**Screening crystals of two elements by maximum zone-centre phonon frequency without LO shift**

Which of 14 crystals of two elements has a maximum zone-centre phonon frequency without LO shift of 315.06 cm⁻¹, within 20.00 cm⁻¹? Candidates are calculated one at a time, using GAM in VASP.

The mean nearest-neighbour distance of every candidate is known from earlier calculations. It is listed below.

| candidate | mean nearest-neighbour distance (Å) |
|---|---|
| Sc2Se3 (C2/m) | 2.6680 |
| TaPt2 (I4/mmm) | 2.7654 |
| Y2O3 (P-3m1) | 2.2870 |
| Sc2O3 (C2/m) | 2.0473 |
| RuSe2 (rutile) | 2.4842 |
| RuO2 (rutile) | 1.9678 |
| MgO2 (Pa-3) | 1.6903 |
| RuS2 (rutile) | 2.3350 |
| Pt2W (I4/mmm) | 2.7412 |
| Pt2Mo (I4/mmm) | 2.7446 |
| NbPt2 (I4/mmm) | 2.7757 |
| TiCu (P4/nmm) | 2.6297 |
| PtSi2 (fluorite) | 2.4765 |
| Sc2S3 (C2/m) | 2.5169 |

The choice is guided by earlier results for crystals of two elements. There, a larger mean nearest-neighbour distance usually means a lower maximum zone-centre phonon frequency without LO shift.

Candidate one is Pt2W. Result: 179.25 cm⁻¹. This undershoots. The search turns to Sc2S3, whose mean nearest-neighbour distance is smaller at 2.5169 Å. The result is 352.51 cm⁻¹. By a linear estimate, the target lies near a mean nearest-neighbour distance of 2.5654 Å. The next candidate is TiCu (2.6297 Å), the closest left. It gives 310.60 cm⁻¹. This is the crystal sought. The search ends after three runs.